The task was to find the thickness of a film with (11-20) faces at which the surface energy of Al2CS (R3m) reached 1.165 J/m², within 0.002 J/m². This was determined with PBE calculations in GPAW 26.7.0. Only the settings 5.2, 6.9, 8.6 and 10.4 Å were available for runs.

The first run, at 6.9 Å, gave 1.169 J/m². This was too high. With only one run, the direction was not yet known, so a second run was made at 10.4 Å. It gave 1.148 J/m². The runs at 6.9 Å and 10.4 Å fell on either side of the target. The intermediate setting 8.6 Å gave 1.165 J/m². The tolerance was met, and the search ended here.